**Minimum optical phonon frequency of Zr2N2O (I4/mmm) as a function of pressure**

At which pressure does the minimum optical phonon frequency of Zr2N2O (I4/mmm) reach 153.53 cm⁻¹, within 1.00 cm⁻¹? Calculations with PBEsol in VASP answer this. The settings available for runs are 0, 1.5, 3 and 4.5 GPa, and no others.

The search begins with a run at 0 GPa, which gives 160.71 cm⁻¹. The first run at an extreme setting gave a value that was too high. This leaves settings on one side only. We therefore try 3 GPa. The result is 144.86 cm⁻¹. Drawing a straight line through the last two results gives about 1.4 GPa. The nearest setting we can use is 1.5 GPa. There the value is 152.95 cm⁻¹. The result lies within the tolerance. No further runs are needed.

Here are the runs described above, listed in the order made.

| pressure (GPa) | min. optical phonon at Γ (cm⁻¹) |
|---|---|
| 0 | 160.71 |
| 3 | 144.86 |
| 1.5 | 152.95 |